**Dependence of the mean nearest-neighbour distance of HfTiBr5Cl3 (P1) on biaxial strain in the (001) plane**

At which biaxial strain in the (001) plane does the mean nearest-neighbour distance of HfTiBr5Cl3 (P1) equal 2.4160 Å, within 0.0010 Å? The question is answered by PBE+D3(BJ) calculations in VASP. Results may be obtained at -3, -1.5, 0, +1.5 and +3 %, but not at intermediate or other settings.

The first run, at -1.5 %, gives 2.4061 Å.
At this stage the result was too low. It is known that stretching a crystal usually moves its atoms apart. Accordingly, the search moved to 0 %, where the calculated value was 2.4113 Å.
The straight line through the two most recent points crosses the target at about +1.4 %. A run at +1.5 %, the nearest available setting, gives 2.4162 Å.
With 2.4162 Å at +1.5 %, the target is met after three runs.